The question is at which biaxial strain in the (0001) plane the minimum direct gap of RbMgF3 (P6_3/mmc) reaches 6.59 eV, within 0.02 eV. We answer it with PBEsol calculations in GPAW. Keep in mind that the calculations are available at -1.2, 0, +1.2 and +2.4 % and at no other settings.

We start at 0 %. This gives 6.85 eV. The value is above the target. With only one point we cannot tell the direction, so we try +1.2 %, which gives 6.72 eV.

A straight line through the last two runs reaches the target at about +2.4 %. The nearest available setting is +2.4 %, which gives 6.59 eV. This falls inside the tolerance, so no further runs are needed. In total the search took three runs.